The task here is to find the biaxial strain in the (001) plane at which Cu2GeSnO6 (Pmm2) has a volume per atom of 11.727 Å³, allowing 0.010 Å³ either way. The calculations use r2SCAN+D3(BJ) in VASP. For this question, I am limited to -1.5, -1, -0.5 and 0 %.

The first run, at 0 %, gives 11.870 Å³.

My result is too high at this point. Since stretching a crystal usually gives it more volume, the next setting should be -1 %. It gives 11.722 Å³.

With this I have reached 11.727 Å³ within the tolerance, after two runs in all.